The aim is to find which of 8 films that contain zirconium has an electron affinity of 3.575 eV, within 0.080 eV. The electron affinity is calculated for one candidate at a time with HSE06@PBE in GPAW. All structures used here had first been relaxed with PBE. Earlier calculations provide the band gap of each candidate, as listed below.

\begin{tabular}{lrrr}
\hline
candidate & crystal structure & film & band gap (eV) \\
\hline
Zr2WO6(010) & – & 8 Å, W at the surface & 2.7 \\
MgZrO3(11-20) & R3c & 8.0 Å & 5.3 \\
Sr2ZrHfO6(001) & P2\_1/c & 5.9 Å & 4.7 \\
Li2ZrO3(010) & C2/c & 9.1 Å & 4.9 \\
Zr2HfO6(010) & – & 8 Å, Hf at the surface & 3.5 \\
Zr2Rh2BiSb(11-20) & R3m & 9.0 Å & 0.5 \\
Zr5Se2O8(001) & – & 14 Å, Se at the surface & 3.0 \\
ZrGeTe4(110) & Cmc2\_1 & 3.8 Å & 2.0 \\
\hline
\end{tabular}

Earlier results for films that contain zirconium show that those with a larger band gap mostly have a smaller electron affinity. This was used to guide the choice of the next candidate.

Starting with Zr2WO6(010), the calculated electron affinity is 3.367 eV. Because this is too low, we move to a smaller band gap and calculate ZrGeTe4(110), whose band gap is 2.0 eV. This gives 3.448 eV. A straight line through the last two results puts the target at a band gap of about 0.9 eV. Of the remaining candidates, Zr2Rh2BiSb(11-20) comes nearest (0.5 eV), and it gives 3.545 eV. This crystal is therefore the one the search was looking for.